A maximum zone-centre phonon frequency without LO shift to order: choosing from crystals that contain cadmium

Using PBEsol in VASP, I searched 12 crystals that contain cadmium for a maximum zone-centre phonon frequency without LO shift of 569.0 cm⁻¹, within 10.0 cm⁻¹, one calculation at a time. Before choosing, it helps to look at the bulk modulus of the candidates, which earlier calculations have already supplied. The table below gathers them.

```
candidate          structure  bulk modulus (GPa)
Zn3CdO4                  R3m              129.90
CdCoO2                P4/mmm              167.14
ZnCd2SeS2               P3m1               62.48
CdGeH2O4                  Pm              136.77
Mg3CdSeS3               P3m1               56.30
CdSiAsP           I2_12_12_1               74.59
Zn2CdHgS4                 Cm               67.53
ZnCd2Hg2S5              Imm2               63.97
Cd2TeSe                I-42d               46.54
MgCdS2                 P-4m2               59.86
ZnCd3SeS3                R3m               62.76
NaCdF3      cubic perovskite               63.93
```

In earlier results for crystals that contain cadmium, a higher bulk modulus is mostly paired with a higher maximum zone-centre phonon frequency without LO shift. I used that pattern to decide which candidate to try.

The search opens with ZnCd3SeS3, whose maximum zone-centre phonon frequency without LO shift turns out to be 287.5 cm⁻¹.

Since the value is too low, I chose CdSiAsP, with a bulk modulus of 74.59 GPa, which is higher. The result is 458.9 cm⁻¹.

The result is below the target, so I picked Zn3CdO4, whose bulk modulus is higher at 129.90 GPa. It gives 568.1 cm⁻¹.

With this, the search is over: this crystal is the one I was after.